The strain along [0001] under uniaxial stress required for LiNbO3 (R3c) to have a static permittivity of 40.34, within a tolerance of 0.20, is found through a series of PBEsol calculations in VASP 6.6.1. Calculations are available only at the settings -1.6, -0.8, 0, +0.8 and +1.6 %.

The search begins at 0 %, where the result is 38.58. The result lies below the target. Since one run alone does not indicate the direction, a second run follows at -0.8 %, giving 39.32. A linear estimate from the last two results places the target near -1.90 %. The closest setting available, -1.6 %, yields 40.26. This value lies within the tolerance of the target, so the search stops here.